## Determination of the biaxial strain in the (0001) plane at which CdTiO3 (R-3) reaches a specified volume per atom

The question addressed here is what biaxial strain in the (0001) plane gives CdTiO3 (R-3) a volume per atom of 11.547 Å³, within 0.020 Å³. It is answered by a sequence of LDA calculations in CP2K. Calculations are available only at the following settings: -2, -1, 0, +1 and +2 %.

The search begins at +2 %, where the result is 11.671 Å³. So far the result is too high. It is known that stretching a crystal usually gives it more volume. The search therefore moves to 0 %, which yields 11.454 Å³. From the last two runs, a linear estimate puts the target at about +0.9 %. Of the settings available, +1 % lies closest, and there the result is 11.561 Å³. This lies within the tolerance around the target of 11.547 Å³, and the search ends after three runs.